Calculations with rigid-ion Morse in LAMMPS were run to find the pressure that brought the lattice parameter a of SiO2 (rutile) to 4.221 Å within 0.003 Å. Only the settings 0, 3, 6, 9 and 12 GPa were available for runs.

The starting point was 0 GPa. The result was 4.274 Å. It was known that pressure usually shortens the lattice parameters. As the current value was too high, the search moved to 6 GPa, which gave 4.239 Å. By linear estimate from the two latest runs, the target lay near 9.1 GPa. The next run used 9 GPa and gave 4.223 Å. The target of 4.221 Å was met at 9 GPa, with 4.223 Å, after three runs.